# Locating the biaxial strain in the (001) plane at which RuWO4 (Cmmm) attains a prescribed mean nearest-neighbour distance

Calculations with PBE in VASP are used to determine the biaxial strain in the (001) plane at which RuWO4 (Cmmm) attains a mean nearest-neighbour distance of 1.9612 Å, to within 0.0020 Å. It should be kept in mind that the available settings are restricted to -2.4, -1.2, 0, +1.2 and +2.4 %, and no calculation can be performed between or beyond them.

The search opens with a run at 0 %, which gives 1.9772 Å. It is known that stretching a crystal usually moves its atoms apart. With the current value too high, this fixes the side on which the search must continue, and the run with -1.2 % returned 1.9682 Å. A linear estimate from the last two results places the target at about -2.1 %, so the next run is made at -2.4 %, the closest setting available, and gives 1.9610 Å. That is close enough to 1.9612 Å, so no further run is needed.

The table below summarises the full sequence of runs just described, from the first to the last.

| strain (%) | mean nearest-neighbour distance (Å) |
|---|---|
| 0 | 1.9772 |
| -1.2 | 1.9682 |
| -2.4 | 1.9610 |